Dependence of the density of Hf2WMoN4 (C2/m) on pressure

Calculations with r2SCAN, carried out in VASP, are used to find the pressure that brings the density of Hf2WMoN4 (C2/m) to 13.316 g/cm³, within 0.010 g/cm³. The data cover the settings 0, 1.5, 3 and 4.5 GPa and no others.

Starting at 0 GPa yields 13.225 g/cm³.

At this point the value is too low. From physics, pressure raises the density, so 3 GPa comes next, with a result of 13.351 g/cm³.

The last two runs, joined by a straight line, point to roughly 2.2 GPa. 1.5 GPa is the closest setting available and yields 13.289 g/cm³.

The search ends without a match. The target of 13.316 g/cm³ falls between the results for 1.5 GPa and 3 GPa, two neighbouring settings, and neither is within the tolerance. 1.5 GPa is closer, with 13.289 g/cm³, and a straight line between the results meets the target at about 2.2 GPa.

The runs described above are listed below in the order in which they were made.

| pressure (GPa) | density (g/cm³) |
|---|---|
| 0 | 13.225 |
| 3 | 13.351 |
| 1.5 | 13.289 |